## The volume per atom of V3B4 (Immm) as a function of the biaxial strain in the (001) plane

The question here is at which biaxial strain in the (001) plane the volume per atom of V3B4 (Immm) comes to 8.18 Å³, to within 0.02 Å³. Calculations with PBEsol in GPAW 26.7.0 are used to find it. Calculations can be run only at the settings -1.6, -0.8, 0, +0.8 and +1.6 %.

A first run at −0.8 % gives a value of 8.29 Å³. We know that stretching a crystal usually gives it more volume. With the current value too high, this points to −1.6 % as the next setting, and the run there gives 8.18 Å³. This value is close enough to the target, so the search is finished.